## Crystals that contain chlorine: selection by transverse speed of sound

Calculations with PBEsol in the unnamed code, made for one candidate at a time, are used to identify which of 8 crystals that contain chlorine has a transverse speed of sound of 1.40 km/s, within 0.02 km/s. The following table lists the volume per atom of each candidate, known from earlier calculations.

```json
[
  {"candidate": "LiCuBrCl (P3m1)", "volume per atom (Å³)": 20.826},
  {"candidate": "Rb2WCl6 (Fm-3m)", "volume per atom (Å³)": 26.574},
  {"candidate": "NaLiAg2Cl4 (Pmm2)", "volume per atom (Å³)": 19.863},
  {"candidate": "Ca4Cl5F3 (Pm)", "volume per atom (Å³)": 19.198},
  {"candidate": "In2ICl (C2/m)", "volume per atom (Å³)": 31.475},
  {"candidate": "KAg2Cl3 (Immm)", "volume per atom (Å³)": 23.007},
  {"candidate": "Ba4ClF7 (Pm)", "volume per atom (Å³)": 20.191},
  {"candidate": "BaSrBiCl (P4/mmm)", "volume per atom (Å³)": 36.603}
]
```

Previous results show a trend within crystals that contain chlorine: a larger volume per atom mostly goes with a lower transverse speed of sound. The search uses this to choose.

1. Calculation begins with NaLiAg2Cl4, which gives 1.74 km/s.
2. Since the result exceeds the target, the next candidate is Rb2WCl6, with a larger volume per atom of 26.574 Å³. Its result is 1.39 km/s.

Since its value falls within the tolerance, this crystal is the one sought.